### Finding the biaxial strain in the (001) plane that gives CsY2AsC (P4mm) the in-plane stress we want

Suppose we want the in-plane stress of CsY2AsC (P4mm) to be 0.96 GPa, give or take 0.10 GPa. What biaxial strain in the (001) plane is needed? Calculations with PET-MAD-S 1.6, using UPET, will tell us. Runs are possible at -1, -0.5, +0.5 and +1 %, and at no other settings in between or beyond these.

Our first calculation is at +0.5 %. The result is 0.51 GPa.

So far the value is too low. Since more stretching needs more tensile stress, the next setting to try is +1 %, which gives 1.00 GPa.

This is near enough to 0.96 GPa, so we stop after two runs.

Interpolating between the runs we have made, exactly 0.96 GPa corresponds to about +0.959 %.